The 10 candidates are crystals that contain sodium, and the aim is a shear modulus of 10 GPa within 2 GPa. Calculations use CHGNet 0.3.0 in the chgnet package, one candidate per run. Known mean nearest-neighbour distance of the candidates, from previous calculations:

| candidate | mean nearest-neighbour distance (Å) |
|---|---|
| Na3As (P6_3/mmc) | 2.99 |
| Na2CoSnO4 (C2/m) | 2.19 |
| Na2TaOsO6 (R-3) | 2.06 |
| KNaH2 (P4/mmm) | 2.65 |
| K2NaAlF6 (Fm-3m) | 2.10 |
| NaSbO3 (R-3) | 2.08 |
| NaLuCo4O8 (F-43m) | 1.97 |
| NaHf2FeO6 (Amm2) | 2.02 |
| K2NaRhF6 (Fm-3m) | 2.23 |
| K2NaScF6 (Fm-3m) | 2.26 |

The choice was guided by earlier results for crystals that contain sodium: where the mean nearest-neighbour distance is larger, the shear modulus is mostly lower. The search starts with NaSbO3, for which a shear modulus of 25 GPa is obtained. The result is too high, so a crystal with a larger mean nearest-neighbour distance is taken next: K2NaScF6, with 2.26 Å. It gives 16 GPa. To bring the result down, KNaH2 is calculated next, with a larger mean nearest-neighbour distance of 2.65 Å. It gives 7 GPa. The search ends without a match. From the results so far and the rule of the search, the wanted crystal should have a mean nearest-neighbour distance between 2.26 Å and 2.65 Å, but none of the untried candidates falls in that range. The closest result was that of KNaH2, at 7 GPa.